Calculations with MACE-MPA-0 in MACE serve to find the biaxial strain in the (001) plane at which the volume per atom of AlIn7AsP7 (Pm) equals 26.52 Å³ within 0.03 Å³. Runs could be performed at 0, +0.5, +1 and +1.5 % and at no other settings.

The initial run at 0 % yields 26.17 Å³.
The value so far is too low. Since stretching a crystal usually gives it more volume, the next setting is +1 %, which gives 26.52 Å³.
The search thus ends after two runs, the target of 26.52 Å³ being met within the tolerance.